### Finding the share of Si replaced by Ge that gives Pd2Si (P-62m) a set distance to the site's neighbours

Find, with SevenNet-l3i5 in SevenNet 0.13.0, the share of Si replaced by Ge that gives Pd2Si (P-62m) a distance to the site's neighbours of 2.5898 Å within 0.0040 Å. Only the settings 0, 5.56, 11.11 and 16.67 % are available for runs.

First, at 16.67 %, the result is 2.6742 Å. Since the first run, at an end setting, already gave a value that is too high, only one side is left. Next: 11.11 %, giving 2.6693 Å. Still short of the target, so the next run goes further, to 5.56 %, and gives 2.6687 Å. Right direction, not far enough, so 0 % is next: 2.5920 Å. This is within the tolerance of the target, so the search ends.